### Screening crystals that contain gallium by net spin moment per atom

Among 9 crystals that contain gallium, we want one whose net spin moment per atom is 0.20 μB, within 0.01 μB. The net spin moment per atom comes from vdW-DF-cx calculations in SIESTA, one crystal at a time. The crystal structures were relaxed beforehand with another method, PBEsol.

We already know the density of states near the Fermi level of every candidate from earlier calculations:

| candidate | structure | DOS within 0.2 eV of the Fermi level (states/eV per atom) |
|---|---|---|
| MnGaCo2 | Heusler | 0.571 |
| Ti2AlGaO6 | R3 | 0.515 |
| GaFe2Au | P4/mmm | 0.751 |
| GaFe2Sb | Pmn2_1 | 0.633 |
| Mn2GaNi4Pb | R-3m | 0.581 |
| MgMn2GaNi4 | R-3m | 0.714 |
| Mn2GaCdNi4 | R-3m | 0.741 |
| Mn2GaTlNi4 | R-3m | 0.640 |
| Mn2GaInNi4 | R-3m | 0.662 |

This rule holds for crystals that contain gallium in earlier results: if the density of states near the Fermi level is higher, the net spin moment per atom is mostly larger too. It guides the search.

We start with Mn2GaTlNi4. Its net spin moment per atom comes out as 1.00 μB. This is too high. So we pick a crystal with a lower density of states near the Fermi level: Ti2AlGaO6, with 0.515 states/eV per atom. It gives 0.20 μB. This matches the target of 0.20 μB. The search ends here.